Control of volume per atom in HfTiPb2O6 (Fm-3m) by strain along [110] under uniaxial stress

The task is to find the strain along [110] under uniaxial stress at which HfTiPb2O6 (Fm-3m) has a volume per atom of 13.005 Å³, to within 0.010 Å³. Calculations with r2SCAN, run in VASP, are used for this. Only the settings -2.4, -1.2, 0, +1.2 and +2.4 % can be computed.

The search starts at 0 %. The result there is 13.053 Å³. The current value is too high, and stretching a crystal usually gives it more volume. Accordingly, -1.2 % is chosen next. It gives 13.002 Å³. This meets the target of 13.005 Å³ within the tolerance. The search is complete. If the runs are interpolated, the setting that gives exactly 13.005 Å³ is about -1.13 %.